The target is a band gap of 3.20 eV, with a tolerance of 0.20 eV, and the candidates are 9 crystals that contain gallium. Their band gap is calculated individually with PBE in VASP.

The following table lists the candidates together with their mean nearest-neighbour distance, taken from earlier calculations.

| candidate | structure | mean nearest-neighbour distance (Å) |
|---|---|---|
| Al2Ga5InN8 | Cm | 1.94 |
| GaB3As4 | R3m | 2.13 |
| Cs2NaGaF6 | Fm-3m | 2.24 |
| CaAl2Ga2O7 | P-1 | 1.83 |
| CaGa2Si2O8 | P-3c1 | 1.72 |
| Al2Ga2Cu7 | P-6m2 | 2.44 |
| Ga3InAs4 | Pm | 2.51 |
| YGaO3 | R-3c | 2.04 |
| Cs2LiGaI6 | P4/mmm | 3.10 |

In earlier results for crystals that contain gallium, the mean nearest-neighbour distance and the band gap mostly move in opposite directions, a larger mean nearest-neighbour distance corresponding to a smaller band gap. This trend directs the search. The first calculation, for GaB3As4, yields a band gap of 0.00 eV. This is too low, so a crystal with a smaller mean nearest-neighbour distance is taken next: CaGa2Si2O8, with a mean nearest-neighbour distance of 1.72 Å. It gives 3.84 eV. A linear estimate from the last two results puts the target near a mean nearest-neighbour distance of 1.79 Å. The closest remaining candidate is CaAl2Ga2O7, with 1.83 Å, which yields 3.18 eV. Since this crystal matches the target of 3.20 eV, the search concludes with it.